The task is to find the share of B replaced by C giving VWB2 (Amm2) a lattice parameter c of 8.017 Å, to within 0.020 Å. Runs are done with PBEsol in Quantum ESPRESSO 7.5. Runs are possible only at 0, 25, 50 and 75 %.

The first run, at 0 %, gives 8.204 Å.

Result of the first run: too high, at the end of the range of settings. The search therefore continues on the one remaining side, with 50 %, which gives 8.012 Å. This is within tolerance of the target, so the search ends.